## Finding the biaxial strain in the (001) plane that gives ZnSe (zinc blende) the wanted minimum direct gap

For ZnSe (zinc blende), we search for the biaxial strain in the (001) plane that gives a minimum direct gap of 2.229 eV, within 0.008 eV. Each run uses HSE06@PBE in GPAW. We take the structures from an earlier relaxation with PBEsol. We pick the answer from -1.5, -0.75, 0, +0.75 and +1.5 %, because those are the only settings we can run.

We start at 0 % and get 2.371 eV. Since the value is too high and one point gives no direction, we add a run at −0.75 %, which yields 2.378 eV. The last step moves the result in the wrong direction. We turn back to +1.5 % and get 2.230 eV. That is close enough to the target of 2.229 eV, and the search ends.